So, for V3Mn3Sn2 (P-6m2), we're looking for the share of V replaced by Ta where the formation energy comes out at 0.11 eV/atom, within 0.01 eV/atom. Each run is a PBEsol calculation in VASP 6.6.1. Our options for the calculation are 0, 33.3, 66.7 and 100 %. Any answer has to be one of these.

The first run, at 66.7 %, gives 0.08 eV/atom.

Lower than we want. A single run can't show the direction, so we take 33.3 % next and get 0.03 eV/atom.

A straight line through the last two runs hits the target at about 87 %. The nearest available setting is 100 %, and there we get 0.11 eV/atom.

That is within the tolerance, so we stop.